**Finding the biaxial strain in the (0001) plane that gives Co2Ni2Pt (R-3m) a target density**

The goal is the biaxial strain in the (0001) plane that brings the density of Co2Ni2Pt (R-3m) to 11.669 g/cm³, within 0.020 g/cm³. We calculate with PET-OMat-S in UPET. Runs exist only at the following settings: -0.8, 0, +0.8 and +1.6 %.

Starting at 0 %, the calculation gives 11.815 g/cm³. So far the result is too high. Because stretching a crystal usually lowers its density, the next run uses +1.6 % and obtains 11.554 g/cm³. A straight line through the two latest runs hits the target at roughly +0.90 %. At +0.8 %, the nearest available setting, the result is 11.682 g/cm³. This value falls within the tolerance of the target, so the search ends here after three runs.